## Biaxial strain in the (111) plane needed to reach a target mean nearest-neighbour distance in CuPd (CsCl type)

Using LDA in VASP, we determine at which biaxial strain in the (111) plane the mean nearest-neighbour distance of CuPd (CsCl type) comes to 2.541 Å, within 0.001 Å. The runs were limited to -1.5, -1, -0.5 and 0 %, and any answer has to be chosen from among these settings.

Run one is made at -1 %. It gives 2.521 Å. Because stretching a crystal usually moves its atoms apart, a result that is too low tells us which side to search on. The next run uses -0.5 % and gives 2.531 Å. The last two results, joined by a straight line, reach the target at about 0.00 %. Taking the nearest available setting, 0 %, gives 2.541 Å. Since this lies within the tolerance, the search is finished.